Finding the biaxial strain in its plane that gives Sb2TeSe2 (single layer) a chosen band gap

The question here is which biaxial strain in its plane sets the band gap of Sb2TeSe2 (single layer) to 1.12 eV, within 0.01 eV, and we answer it with GLLB-SC calculations in GPAW 26.7.0. The calculations start from crystal structures relaxed with LDA. Calculations are possible at -1.6, -0.8, 0, +0.8 and +1.6 % and at no intermediate or further settings.

At 0 %, the first run yields 1.35 eV. The value is too high. With only one run we cannot tell the direction, so we try +0.8 % as well and obtain 1.23 eV. From a linear estimate through the last two runs, the target lies at about +1.53 %. The closest setting we can use is +1.6 %, which gives 1.12 eV. The value falls within the tolerance, and the search concludes here.